Using PBE in CP2K, I calculated the maximum atomic spin moment for one candidate at a time, to find which of 14 crystals that contain manganese reaches 3.19 μB within 0.10 μB. The crystal structures had been relaxed beforehand with PBEsol. From earlier calculations, the density of states near the Fermi level of every candidate is already known. The values are as follows.

| candidate | structure | DOS within 0.2 eV of the Fermi level (states/eV per atom) |
|---|---|---|
| MnGaAgPt | F-43m | 0.4 |
| MnCr3Si4 | R3 | 0.7 |
| BaNbMnAs2 | I-4m2 | 0.5 |
| LuScMn2O6 | P-3m1 | 0.1 |
| Mn3Te2Se | Imm2 | 0.4 |
| MnFeNi5Pt | Pmm2 | 0.7 |
| Mn2CuSe2S | P3m1 | 0.4 |
| NbMnPb | P-62m | 0.7 |
| MnFe2Si | Heusler | 1.0 |
| LuMn2 | cubic Laves | 1.4 |
| MnFe2CoGe2 | P3m1 | 0.6 |
| MnNiSb | half-Heusler | 0.2 |
| Mn2ZnAl | P4/mmm | 0.7 |
| Mn3Co5 | Im-3m | 0.9 |

To choose the next candidate, I relied on earlier results for crystals that contain manganese: those with a higher density of states near the Fermi level mostly show a smaller maximum atomic spin moment.

The first candidate was Mn2ZnAl, for which the maximum atomic spin moment came out as 3.00 μB.

That is too low, so I took a crystal with a lower density of states near the Fermi level next: MnFe2CoGe2, with a density of states near the Fermi level of 0.6 states/eV per atom. It gave 3.07 μB.

Since this falls short of the target, I turned to a crystal with a lower density of states near the Fermi level, namely BaNbMnAs2 (0.5 states/eV per atom), and obtained 3.24 μB.

The search can stop here, as this crystal matches the target value, 3.19 μB.